# Finding the biaxial strain in the (010) plane that gives TiWAs2 (Imm2) a chosen maximum zone-centre phonon frequency without LO shift

For TiWAs2 (Imm2), we searched for the biaxial strain in the (010) plane at which the maximum zone-centre phonon frequency without LO shift equals 331.95 cm⁻¹ to within 0.80 cm⁻¹, using PBEsol as implemented in VASP 6.6.1. Only the settings -1, -0.5, 0, +0.5 and +1 % are accessible in these calculations.

The search begins at 0 %, with a result of 341.26 cm⁻¹. The result is too high, but with only one point the direction of change is unknown. A second run at −1 % gives 348.46 cm⁻¹. A straight line through the last two runs reaches the target at about +1.29 %. The nearest available setting is +1 %, which gives 332.39 cm⁻¹. This is within the tolerance, so the search is complete.